### Searching crystals of four elements for a target formation energy

Among 11 crystals of four elements, we want one whose formation energy comes to -2.01 eV/atom, within 0.09 eV/atom. Calculations run one candidate at a time with revPBE in VASP 6.6.1.

Below is the mean nearest-neighbour distance of each candidate, as found in earlier calculations.

| candidate | structure | mean nearest-neighbour distance (Å) |
|---|---|---|
| Hf2Si2PI | P4mm | 2.694 |
| Sr3MgNb2O9 | P-3m1 | 2.155 |
| Ca2MgGe2Pb | P-4m2 | 3.066 |
| Sr2TiGeO6 | Fm-3m | 2.108 |
| Cd2PbSe2S | P-3m1 | 2.898 |
| Sr2OsGeO6 | Fm-3m | 2.109 |
| MgNb2Pb3O9 | P-3m1 | 2.133 |
| TiAl2W3C2 | P3m1 | 2.289 |
| YScGa2O6 | R3 | 2.044 |
| YSc2InN4 | I4/mmm | 2.339 |
| TiAlWC | P-6m2 | 2.294 |

Past results for crystals of four elements point the way: a larger mean nearest-neighbour distance has mostly come with a higher formation energy, and the choice follows from that. The first candidate is YSc2InN4, and its formation energy comes out as -1.09 eV/atom. Being too high, this points towards a smaller mean nearest-neighbour distance. The candidate YScGa2O6, with a mean nearest-neighbour distance of 2.044 Å, gives -2.45 eV/atom. Drawing a straight line through the last two points, the target should sit at a mean nearest-neighbour distance near 2.139 Å. The closest remaining candidate is MgNb2Pb3O9 at 2.133 Å, which gives -1.97 eV/atom. That fits the target of -2.01 eV/atom, so this crystal is the answer.